At what biaxial strain in the (0001) plane does the strain normal to the plane of ScInO3 (R-3) come to -0.8 %, to within 0.1 %? I looked for it with PBEsol, run in VASP 6.6.1. The runs are limited to -1, -0.5, +0.5 and +1 %.

At -0.5 %, the first result is 0.4 %.
The current value is too high. The relevant fact here is that a crystal that is stretched in a plane usually gets thinner across it. Following it, the next setting is +0.5 %. That run gives -0.4 %.
Drawing a straight line through the last two points puts the target near +1.00 %. The nearest setting I can use is +1 %. It gives -0.8 %.
That result meets the target within the tolerance. No further runs are needed.